Which of 11 crystals of four elements has a formation energy of −2.223 eV/atom, within 0.080 eV/atom? I calculate the formation energy candidate by candidate with PBE in Quantum ESPRESSO. I use the known mean atomic mass of each candidate, given in this table:

```
candidate   structure  mean atomic mass (u)
LuCrFeO4          R3m                    50
ZnGaInTe4         I-4                   109
SrCdGeTe4       P-42m                   112
Na2CrInO4        C2/m                    35
TaAlCoRu         P4mm                    92
Sr2MnCrO6      P4/mmm                    38
Sc2FeCoO6          R3                    30
YSc2AlO6           R3                    30
Li2InFeSe4      I-4m2                    63
AlIn2Sb2P          Cm                    89
Sr2NbSnO6      P4/mmm                    48
```

Earlier results for crystals of four elements show that those with a higher mean atomic mass mostly have a higher formation energy. I use this to guide the choice of the next candidate.

1. Run 1: Na2CrInO4, with a formation energy of −1.724 eV/atom.
2. The value is above the target. I move to Sc2FeCoO6, whose mean atomic mass is lower (30 u), and obtain −2.243 eV/atom.

This crystal is the one I was looking for, so the search ends here.